A search over the share of Cl replaced by H for a given transverse speed of sound of KCl (rock salt)

Task: find the share of Cl replaced by H that gave KCl (rock salt) a transverse speed of sound of 2.206 km/s, to within 0.020 km/s. The calculations were done with PBEsol in VASP 6.6.1. The available settings were 0, 25, 50, 75 and 100 %, and no calculations were made between or beyond them.

The first run, at 100 %, gave 2.713 km/s. With the first run at the end of the available range and its result too high, every remaining candidate lay on one side. We took 75 % next and obtained 2.587 km/s. The last step went the right way but not far enough, so the next run was made further on, at 50 %. It gave 2.445 km/s. The linear estimate from the last two runs was about 8 %. The closest setting available was 0 %, and it gave 2.217 km/s. This was within the tolerance of the target, and the search ended after four runs.

The following table summarises the runs in the order in which they were done.

```
share replaced (%)	transverse speed of sound (km/s)
100	2.713
75	2.587
50	2.445
0	2.217
```